## Density of AlGa3O6 (R3) as a function of biaxial strain in the (0001) plane

Question: at which biaxial strain in the (0001) plane does the density of AlGa3O6 (R3) reach 5.634 g/cm³, within 0.020 g/cm³? We answer this with PET-OMAD-S calculations in UPET. Runs are only possible at -3, -1.5, 0, +1.5 and +3 %.

At 0 %, the first calculation gives 5.853 g/cm³.

So far the result is too high. From physics, stretching a crystal usually lowers its density. The next setting is chosen on the side this points to. +1.5 % gives 5.744 g/cm³.

The last two runs suggest, by a straight line, a setting of about +3.0 %. The closest we can use is +3 %. It gives 5.631 g/cm³.

This value is close enough to the target of 5.634 g/cm³. The search took three runs.